This section searches 14 crystals that contain caesium for a minimum direct gap of 6.49 eV, within 0.40 eV. Calculations are done individually with VASP, using G0W0@PBEsol. The calculations were performed on structures previously relaxed with r2SCAN.

The table below gives the mean atomic mass for each candidate.

| candidate | structure | mean atomic mass (u) |
|---|---|---|
| CsCaF3 | cubic perovskite | 46 |
| Cs3Sb | Fm-3m | 130 |
| CsNbO3 | Amm2 | 55 |
| CsSnBr3 | cubic perovskite | 98 |
| CsCaBr3 | cubic perovskite | 83 |
| CsF | rock salt | 76 |
| Cs2PtC2 | P-3m1 | 97 |
| CsPbBr3 | cubic perovskite | 116 |
| Cs3As | Fm-3m | 118 |
| CsInS2 | I4/mcm | 78 |
| Cs2SnF6 | Fm-3m | 55 |
| Cs2SiF6 | Fm-3m | 45 |
| Cs3Bi | Fm-3m | 152 |
| Cs2AlGaS4 | C2 | 61 |

Earlier results for crystals that contain caesium show that those with a higher mean atomic mass mostly have a smaller minimum direct gap. This guides the choice of candidates.

Starting with Cs3Sb, the result is 1.65 eV. The result falls short of the target. The next candidate has a lower mean atomic mass: CsInS2 (78 u), which gives 3.44 eV. Since the value is below the target, CsNbO3 is chosen next for its lower mean atomic mass of 55 u. It yields 6.42 eV. With this result the target of 6.49 eV is met. This is the crystal sought.